Finding the share of Ga replaced by Al at which GaSb (zinc blende) reaches a target Debye temperature

At which share of Ga replaced by Al does the Debye temperature of GaSb (zinc blende) come to 269.9 K, within 2.0 K? This was determined from PET-OMAD-S calculations in UPET. Within this study, runs can be made at 0, 25, 50, 75 and 100 % and at no other setting.

A first calculation at 100 % results in 282.5 K. 50 % was tried next, because the first run, made at the end of the range of settings, gave a value that was too high and left candidates on one side only. It gave 257.3 K.

A straight line through the last two runs reaches the target at about 75 %. The nearest available setting, 75 %, gives 269.2 K. The result agrees with the target of 269.9 K within the tolerance, so the search stopped here.

A full record of the runs, kept in the order of execution, is given in the table below.

```
share replaced (%)  elastic Debye temperature (K)
100                                         282.5
50                                          257.3
75                                          269.2
```